Which pressure gives CuAu (P4/mmm) a volume per atom of 13.8 Å³, to within 0.1 Å³? r2SCAN runs in VASP settle this. Runs are possible only at the following settings: 0, 5, 10 and 20 GPa.

The search starts at 20 GPa, which gives 13.2 Å³.

The result so far is too low. As pressure lowers the volume per atom, the search moves to 5 GPa, which yields 14.1 Å³.

A straight line through the last two runs reaches the target at about 10.0 GPa. The nearest available setting is 10 GPa, which gives 13.8 Å³.

This lies within the tolerance of the target, so no further run is needed. Total: three runs.